The question here is at which biaxial strain in the (001) plane the volume per atom of Ge2Sn2TeSe3 (Pm) reaches 27.266 Å³, within 0.060 Å³. I answered it with rev-vdW-DF2 calculations in Quantum ESPRESSO. The set of possible settings is -1.5, -0.75, 0, +0.75 and +1.5 %, and no others can be run.

A first run is made at 0 %. It gives 26.989 Å³. So far the result is too low. Since stretching a crystal usually gives it more volume, the next setting should be +0.75 %. The run with +0.75 % gives 27.296 Å³. This value is close enough to 27.266 Å³. No further runs are needed. An interpolation between the runs gives about +0.677 % for exactly 27.266 Å³.